## Matching a required volume per atom within a set of crystals of space group C2/c

Among 13 crystals of space group C2/c, one is sought whose volume per atom equals 13.751 Å³ within 0.600 Å³. The candidates are calculated one after the other with PBEsol in the unnamed code.

Already known for all candidates is the mean atomic mass, listed in the table below.

| candidate | mean atomic mass (u) |
|---|---|
| FeNi | 57.27 |
| CO2 | 14.67 |
| Ag2AsO3F | 51.09 |
| Pb3TeSe2 | 151.19 |
| Al2SiO5 | 20.26 |
| AgAuPt | 166.64 |
| NaNbO3 | 32.78 |
| CaO2 | 24.03 |
| NaMgBO3 | 17.68 |
| Sc2AlN3 | 26.49 |
| SbS2 | 61.96 |
| Sr2ZnPd2 | 90.69 |
| ScAsS2 | 46.00 |

Earlier results for crystals of space group C2/c show that those with a higher mean atomic mass mostly have a larger volume per atom. This guides the choice of candidates.

Starting with ScAsS2, the calculated volume per atom is 21.196 Å³. To lower the result, the search moves to a lower mean atomic mass: CO2, with 14.67 u, gives 6.908 Å³. A straight line through the last two results puts the target at a mean atomic mass of about 29.67 u. Of the crystals left, NaNbO3 comes nearest, with 32.78 u. It gives 13.819 Å³. As this agrees with the target value of 13.751 Å³ within the tolerance, this crystal is the one sought.